To find which of 10 films with (110) faces reaches a surface energy of 2.005 J/m² within 0.070 J/m², the candidates are calculated in turn with PET-OMAD-S in UPET 0.3.1.

For each candidate, the mean nearest-neighbour distance is already known from previous calculations and is listed below.

| candidate | crystal structure | film | mean nearest-neighbour distance (Å) |
|---|---|---|---|
| MoSiGe(110) | I4mm | 11.6 Å | 2.57 |
| Pb3SeS2(110) | I4/mmm | 6.0 Å | 2.71 |
| InN(110) | rock salt | 10.0 Å | 2.25 |
| YInN2(110) | P4/mmm | 9.6 Å | 2.32 |
| HfC(110) | zinc blende | 10.6 Å | 2.12 |
| LiCdPtSn(110) | F-43m | 6.9 Å | 2.76 |
| CsRb3(110) | Fm-3m | 8.0 Å | 4.82 |
| TiTaC2(110) | P4/mmm | 6.6 Å | 2.14 |
| Na3Sb(110) | Fm-3m | 5.3 Å | 3.08 |
| SrMg(110) | CsCl type | 8.9 Å | 3.50 |

Previous results for films with (110) faces point to a common trend, in which candidates with a larger mean nearest-neighbour distance mostly have a lower surface energy. This trend is used to pick the next candidate.

1. For the first candidate, SrMg(110), the calculation gives 0.409 J/m².
2. Since the value is too low, a candidate with a smaller mean nearest-neighbour distance is chosen next. This is TiTaC2(110), whose mean nearest-neighbour distance is 2.14 Å, and its result is 1.879 J/m².
3. Because the value is too low, the search turns to HfC(110), which has a smaller mean nearest-neighbour distance (2.12 Å). The calculation gives 2.002 J/m².

This crystal is the one that was looked for, so the search ends here.